## Crystals of space group P-6m2: picking a crystal by its mean nearest-neighbour distance

The search covers 16 crystals of space group P-6m2. The goal is a mean nearest-neighbour distance of 2.511 Å within 0.040 Å, calculated for each candidate in turn with rev-vdW-DF2 in VASP.

The table gives the mean atomic mass, already known, for every candidate.

```
candidate   mean atomic mass (u)
ZnGa2SnO6                     42
GaB3P2N2                      24
Mo2TeS3                       69
HfWTe2Se2                    129
W3MoTe2Se6                   115
BeSiN2                        16
TiMoTe4                      109
ZnSnN2                        53
GaP                           50
TiWMo2S8                      57
BP                            21
W3SnTe2Se6                   117
VMo3Te8                      113
WMoAs2I2                     114
WMoBi2I2                     159
VFeBr2N2                      49
```

For crystals of space group P-6m2, previous calculations show that mean atomic mass and mean nearest-neighbour distance mostly rise together. A higher mean atomic mass thus points to a larger mean nearest-neighbour distance, and we choose accordingly.

The search begins with TiWMo2S8. The calculation yields a mean nearest-neighbour distance of 2.415 Å. The result lies below the target. You move to a higher mean atomic mass and pick Mo2TeS3 (69 u), which yields 2.496 Å. That matches the target of 2.511 Å, and the search ends after two runs.